# A worked example: uniaxial strain along z and the energy above the undeformed crystal of ZnSiP2 (chalcopyrite)

The task is to find the uniaxial strain along z at which ZnSiP2 (chalcopyrite) has an energy above the undeformed crystal of 1.7 meV/atom. A result within 0.3 meV/atom counts. We use PBEsol in the unnamed code. Runs are possible at +0.75, +1.5, +2.25 and +3 %, and at no other setting.

We start at +2.25 %. The result is 4.1 meV/atom. So far the value is too high. Since the energy rises as the crystal is deformed further, the search moves to +0.75 %. That run gives 0.5 meV/atom. We have the target trapped between +0.75 % and +2.25 %. The next run goes in the middle ground, at +1.5 %. It returns 1.8 meV/atom. That is within the tolerance, so the search ends.